**Finding the pressure that gives AlB3P2N2 (R3m) a chosen lattice parameter a**

Which pressure gives AlB3P2N2 (R3m) a lattice parameter a of 3.0196 Å, within 0.0030 Å? To find out, we calculate the lattice parameter a with PBEsol in VASP 6.6.1 at several settings. The choice is restricted to 0, 3, 6 and 9 GPa, since these are the only settings at which a run can be made.

Starting at 3 GPa, we find 3.0284 Å.
So far the value is too high. Physics gives a clear hint here: pressure usually shortens the lattice parameters. Following that hint, we move to 6 GPa and obtain 3.0138 Å.
No available setting meets the tolerance. The neighbours 3 GPa and 6 GPa bracket 3.0196 Å, yet both miss it by too much. The best we can offer is 6 GPa, which gives 3.0138 Å. Interpolating linearly between them puts the target at roughly 4.8 GPa.